We want to know at which biaxial strain in the (001) plane the mean nearest-neighbour distance of MgCu2SiS4 (I-42m) comes to 2.229 Å, give or take 0.001 Å. The calculations were done with r2SCAN in the unnamed plane-wave code. I should say that runs are possible at 0, +0.75, +1.5 and +2.25 % and at nothing in between.

At 0 %, the first calculation gave 2.222 Å. Up to now the value is too low. It is known that stretching a crystal usually moves its atoms apart. Following that, the search moves on to +0.75 %, where the result is 2.226 Å.

Going by a straight line through the last two points, the target should be reached near +1.31 %. The nearest available setting, +1.5 %, gave 2.229 Å. With 2.229 Å at +1.5 %, the target is met. In all, this took three runs.

I have collected all of these runs in the table below, kept in the order in which they were made.

```
strain (%)  mean nearest-neighbour distance (Å)
0                                         2.222
0.75                                      2.226
1.5                                       2.229
```